## Which share of In replaced by Ga gives AlIn2Sb2As (F222) the wanted lattice parameter b

For AlIn2Sb2As (F222), we vary the share of In replaced by Ga and calculate the lattice parameter b with MACE-MPA-0 in MACE 0.3.16 until it meets 7.70 Å, within 0.02 Å. We can run calculations only at 0, 25, 50, 75 and 100 %.

Starting at 0 %, the calculation gives 7.94 Å. An extreme setting gives the first value, and that value is too high. The search therefore continues on the one remaining side with 50 %, which returns 7.82 Å. A linear estimate from the last two runs puts the target near 100 %. We run at 100 %, the closest available setting, and obtain 7.64 Å. From a linear estimate on the last two points, the target lies at about 83 %. The run at the nearest setting, 75 %, gives 7.73 Å. Between 75 % and 100 % there is no further setting, and the target of 7.70 Å sits between their results. Neither is within the tolerance. The search reports 75 % as the closest, at 7.73 Å, and estimates by a straight line that the target lies near 83 %.